Here the aim was an electron–phonon coupling constant of 0.661, within 0.020, among 14 crystals of space group R3m. Each candidate was calculated in turn at the PBEsol level in the unnamed plane-wave code.

Earlier calculations provide the Drude plasma energy for every candidate, as given below.

| candidate | Drude plasma energy (eV) |
|---|---|
| ZrTiN2 | 4.238 |
| HfTaCN | 7.002 |
| WMoC | 6.247 |
| ZrTaCN | 6.781 |
| ZrNbMoC2 | 3.861 |
| Hf2CN | 4.265 |
| Hf2InC | 3.910 |
| GaMo2C | 5.099 |
| HfVMoC2 | 3.849 |
| ZrTiC | 3.557 |
| NbVCS | 4.038 |
| TiVCN | 5.108 |
| Ta2GaC | 5.005 |
| TaMoN | 4.872 |

Earlier results for crystals of space group R3m show that those with a higher Drude plasma energy mostly have a larger electron–phonon coupling constant, and this trend guided the choice of candidates. For ZrTaCN, the first candidate, the calculated electron–phonon coupling constant is 0.602. The result falls short of the target. Moving to a higher Drude plasma energy, we calculated HfTaCN (7.002 eV) and obtained 0.652. No other candidates were needed, because this crystal meets the target of 0.661 within the tolerance.